### Identification of a crystal with a specified c-axis lattice thermal conductivity at 300 K among crystals of two elements

Among 11 crystals of two elements, one with a c-axis lattice thermal conductivity at 300 K of 129.10 W/(m K), within 4.00 W/(m K), is sought. The c-axis lattice thermal conductivity at 300 K is calculated for one candidate at a time at the r2SCAN level with VASP 6.6.1.

Below, the candidates are given with the Debye temperature known from earlier calculations.

```
candidate,structure,elastic Debye temperature (K)
MgTe,wurtzite,196
SiO2,rutile,1212
AlN,NiAs type,1149
CdS,wurtzite,217
Si5Ge,P3m1,583
SnO2,I4_1/amd,424
SiC,P6_3mc,1196
Si5Sn,P3m1,493
Si7Ge,I-42m,600
AlP,wurtzite,562
TeO3,R-3c,621
```

Candidates are selected on the basis that, for crystals of two elements, earlier results mostly link a higher Debye temperature with a higher c-axis lattice thermal conductivity at 300 K. The search begins with TeO3, for which a c-axis lattice thermal conductivity at 300 K of 77.64 W/(m K) is calculated. The value falls short of the target, so a candidate with a higher Debye temperature is chosen. For AlN (1149 K), 81.85 W/(m K) is obtained. Since this result is too low, a crystal with a higher Debye temperature is selected next: SiO2, with 1212 K, which gives 127.17 W/(m K). The target of 129.10 W/(m K) is thus met by this crystal, and no further candidates were examined.